A search over biaxial strain in the (0001) plane for the wanted volume per atom of Zr5Al2C3 (R-3m)

Which biaxial strain in the (0001) plane brings the volume per atom of Zr5Al2C3 (R-3m) to 16.416 Å³? We accept anything within 0.020 Å³. To find out, we run PBEsol in the unnamed code. The catch is that runs exist for -1, -0.5, 0, +0.5 and +1 % and for nothing in between.

The first run is at 0 %. It gives 16.176 Å³. Right now we are too low. From physics, stretching a crystal usually gives it more volume. So the next run should use +1 %. That run gives 16.410 Å³. That result falls inside the tolerance. The search ends here, with two runs in total.